The share of Ni replaced by Au at which Fe3Ni5 (P2/m) reaches a target lattice parameter b

This section looks at the lattice parameter b of Fe3Ni5 (P2/m). We look for the share of Ni replaced by Au where it equals 2.767 Å, within 0.010 Å. All runs use LDA in VASP. Only the following settings are possible for the runs: 0, 40, 60, 80 and 100 %.

We begin with a run at 40 %. It gives 2.682 Å. This is below the target. We cannot yet tell which way to move. A second run at 80 % gives 2.795 Å. The results at 40 % and 80 % are on either side of the target. We try 60 %, which lies between them. This gives 2.728 Å. The settings 60 % and 80 % are neighbours. The target of 2.767 Å lies between their results. Neither result is within the tolerance. The closest one is 80 %, with 2.795 Å. A straight line between the two results reaches the target at about 72 %.